Adjusting the mean nearest-neighbour distance of ZnSiN2 (R3m) by biaxial strain in the (0001) plane

At which biaxial strain in the (0001) plane does ZnSiN2 (R3m) attain a mean nearest-neighbour distance of 1.766 Å, within a tolerance of 0.001 Å? Calculations with PET-MAD-S 1.6+D3(BJ) in UPET are used to answer this. Calculations are available only at the following settings: -0.8, 0, +0.8 and +1.6 %.

The first run, at 0 %, gives 1.771 Å. At this stage the result is too high. It is known that stretching a crystal usually moves its atoms apart. The search therefore moves to -0.8 %, where the calculated value is 1.766 Å. This result is within the tolerance, and the search ends after two runs.